We search for the pressure that brings the elastic constant C44 of NiSi2 (fluorite) to 79.9 GPa. The tolerance is 0.8 GPa. All runs use PBEsol in VASP. We can run at 0, 4, 8, 12 and 16 GPa. No other settings are possible.

At 0 GPa, the first run yields 75.6 GPa. The first run at an extreme setting gave a value that was too low. This leaves settings on one side only. We therefore try 4 GPa. The result is 80.0 GPa. The result lies within the tolerance. No further runs are needed. Interpolated, the point where the value equals 79.9 GPa lies near 3.91 GPa.